Which of these 10 crystals of two elements has a density of 14.6 g/cm³, within 0.4 g/cm³? We calculate the density one candidate at a time, using MS2 in VASP 6.6.1.

The table lists the known mean atomic mass of each candidate.

| candidate | structure | mean atomic mass (u) |
|---|---|---|
| NaCl | rock salt | 29 |
| NbMo | Cmmm | 94 |
| TaO | rock salt | 98 |
| WSi2 | I4/mmm | 80 |
| TiC | zinc blende | 30 |
| Cd3Pd2 | P-3m1 | 110 |
| YIr2 | cubic Laves | 158 |
| SiGe | R-3m | 50 |
| InSb | wurtzite | 118 |
| BeAu | CsCl type | 103 |

The choice follows a trend seen in earlier results. For crystals of two elements, those with a higher mean atomic mass mostly have a higher density.

Start: BeAu, with a density of 13.7 g/cm³. Too low. We choose Cd3Pd2, with a higher mean atomic mass of 110 u. It gives 9.4 g/cm³. For Cd3Pd2 the result moved away from the target. The mean atomic mass is a rough guide only. We continue. As the value is below the target, YIr2 is chosen next for its higher mean atomic mass of 158 u, and it gives 14.9 g/cm³. This crystal fits the target 14.6 g/cm³. The search ends here, after three runs.